I want to know at what pressure the minimum optical phonon frequency of GaInAsP (P3m1) comes to 42.12 cm⁻¹, within 0.40 cm⁻¹, and I determine this from PET-OMAD-S calculations run in UPET. My runs are limited to 0, 1, 2, 3 and 4 GPa.

Starting point: 0 GPa, with a result of 50.42 cm⁻¹. The first run was at the end of the setting range, and its value was too high. With only one direction left, I moved to 2 GPa, which gave 45.39 cm⁻¹.

The straight line through the last two results meets the target at about 3.3 GPa. At 3 GPa, the closest setting, the result is 43.25 cm⁻¹. That step went the right way but not far enough, so I moved on to 4 GPa. It gives 41.91 cm⁻¹. This is close enough to the target of 42.12 cm⁻¹, and the search ends after four runs.